This record covers a search among 11 crystals that contain titanium for a mean nearest-neighbour distance of 2.184 Å within 0.020 Å. The mean nearest-neighbour distance of each candidate was calculated individually, using RPBE in SIESTA. The candidates and their known mean atomic mass were as follows.

| candidate | structure | mean atomic mass (u) |
|---|---|---|
| HfTiO4 | Pc | 48.39 |
| Ti2VMo2N5 | I4mm | 40.86 |
| TiCoSi | P-62m | 44.96 |
| Ti3TaSi8 | Pmm2 | 45.77 |
| TiNi2B | Heusler | 44.02 |
| Mg2TiSiO6 | R3 | 22.06 |
| Ti3CoPd2Ge3 | Amm2 | 70.36 |
| TiWO4 | Pnc2 | 49.28 |
| TiMoN2 | P4/mmm | 42.96 |
| TiGe3O8 | Cmmm | 32.81 |
| Ti2O | CdI2 type | 37.24 |

Previous results for crystals that contain titanium had shown that a higher mean atomic mass was mostly accompanied by a larger mean nearest-neighbour distance, and the next pick was based on this.

The initial candidate, TiNi2B, yielded a mean nearest-neighbour distance of 2.420 Å.

Since the value exceeded the target, Ti2O was chosen for its lower mean atomic mass of 37.24 u. The result was 2.171 Å.

This crystal satisfied the criterion, and the search was closed.